### LiNbO2 (P6_3/mmc): setting the maximum zone-centre phonon frequency without LO shift by biaxial strain in the (0001) plane

The aim is to find the biaxial strain in the (0001) plane at which the maximum zone-centre phonon frequency without LO shift of LiNbO2 (P6_3/mmc) reaches 543 cm⁻¹, to within 1 cm⁻¹. Calculations with MACE-MPA-0 in MACE 0.3.16 are used for this. Only the following settings can be calculated: -0.5, 0, +0.5 and +1 %.

First run: 535 cm⁻¹ at 0 %. Too low, but a single run cannot show which way to go. A second run at +1 % gives 521 cm⁻¹.

Drawing a straight line through the last two results gives about -0.57 %, so the next run is at -0.5 %, the nearest setting. It gives 543 cm⁻¹. This is within the tolerance, so the search ends.